This search covers 8 crystals with the Heusler structure that contain tin. The target is an elastic constant C11 of 39 GPa, within 3 GPa. We run PET-OMat-S in UPET for one candidate at a time. The table below shows the volume per atom for each candidate. These values come from earlier calculations.

```
candidate,volume per atom (Å³)
Ni2CuSn,13.30
CuHg2Sn,22.38
Ni2AgSn,14.71
Cu2AgSn,16.12
Ni2AuSn,14.82
NiAg2Sn,17.33
VNi2Sn,13.77
TiCo2Sn,14.08
```

Earlier results for crystals with the Heusler structure that contain tin show a pattern. Those with a larger volume per atom mostly have a lower elastic constant C11. This guides our choice. We start with VNi2Sn. Its elastic constant C11 comes out as 154 GPa. The result is too high. Next comes a crystal with a larger volume per atom. We take NiAg2Sn (17.33 Å³) and get 79 GPa. This is too high. So we pick a crystal with a larger volume per atom: CuHg2Sn, with 22.38 Å³. It gives 40 GPa. This is the crystal we were looking for.